Tuning the minimum direct gap of LuAl2BiO6 (Fm-3m) by pressure

At which pressure does the minimum direct gap of LuAl2BiO6 (Fm-3m) come to 3.116 eV, within 0.010 eV? We answer this with r2SCAN calculations in VASP. Calculations are available only at 0, 3, 6 and 9 GPa.

The calculation at 0 GPa, the starting point, gives 3.079 eV. Because the first run, at the end of the range, produced a value below the target, the search continued on the only side left. The run at 3 GPa gave 3.145 eV. The search ends unsuccessfully: 0 GPa and 3 GPa are neighbours whose results enclose 3.116 eV, yet both miss the tolerance. Interpolating linearly gives about 1.7 GPa. Of the two, 3 GPa is closer, at 3.145 eV.